The search covers 11 films with (10-10) faces and stops at one whose surface energy is 1.84 J/m², within 0.06 J/m². Calculations use PBE in CP2K, one candidate per run. The following table lists the mean nearest-neighbour distance for each candidate, taken from earlier calculations.

```
candidate,crystal structure,film,mean nearest-neighbour distance (Å)
CoAuAs2(10-10),P-3m1,6.7 Å,2.43
InN(10-10),wurtzite,9.2 Å,2.13
NbN(10-10),NiAs type,5.2 Å,2.14
TiWN2(10-10),P-3m1,7.3 Å,2.08
TiMoN2(10-10),P-3m1,4.9 Å,2.05
AlN(10-10),P6_3/mmc,11.4 Å,1.90
HgSe(10-10),P3_221,4.9 Å,2.63
NiS(10-10),NiAs type,14.9 Å,2.35
AlNi(10-10),R-3m,3.9 Å,2.41
Pt(10-10),hcp,12.0 Å,2.74
Al(10-10),hcp,9.8 Å,2.82
```

The choice of candidate follows a trend from earlier results for films with (10-10) faces: where the mean nearest-neighbour distance is larger, the surface energy is mostly lower.

The first run, for CoAuAs2(10-10), yields a surface energy of 0.57 J/m². The result is too low, so the next candidate has a smaller mean nearest-neighbour distance: TiMoN2(10-10), with 2.05 Å. It gives 1.81 J/m². This crystal is the one that was looked for, and the search ends after two runs.